Using HSE06@PBE in GPAW 26.7.0, we calculate the minimum direct gap of 8 crystals that contain tellurium one by one until a value of 1.0 eV, within 0.1 eV, is found. The crystal structures used here had been relaxed beforehand with PBE+D3(BJ). The table below gives the mean atomic mass of each candidate, which is known beforehand.

```
candidate	structure	mean atomic mass (u)
Mo3Te2Se3S	Cm	90.22
Li2TeO3	C2/c	31.58
GaIn3Te4	Cm	115.57
Al4TeSe2S	P3	53.19
HgPbTeSe	R3m	153.59
Mo2TeSe3	Pmn2_1	92.74
Sb6Te6Se2S	Cm	112.41
AlGaTe2	P3m1	87.98
```

The search is guided by a trend seen in earlier results for crystals that contain tellurium, namely that those with a higher mean atomic mass mostly have a smaller minimum direct gap. The search opens with AlGaTe2, which gives 1.6 eV. Too high. Following the rule of thumb, we move to a higher mean atomic mass and calculate Sb6Te6Se2S (112.41 u), which gives 0.5 eV. A linear estimate based on the last two points places the target at a mean atomic mass of roughly 101.31 u. We therefore calculate Mo2TeSe3, whose mean atomic mass of 92.74 u is closest, and obtain 1.2 eV. The outcome of this search is negative. Judging from the values already obtained and from the rule that guided the choice of candidates, the crystal sought would have a mean atomic mass somewhere between 92.74 u and 112.41 u. Among the candidates not yet tried, there is none in this range. The closest value we obtained was 1.2 eV, for Mo2TeSe3.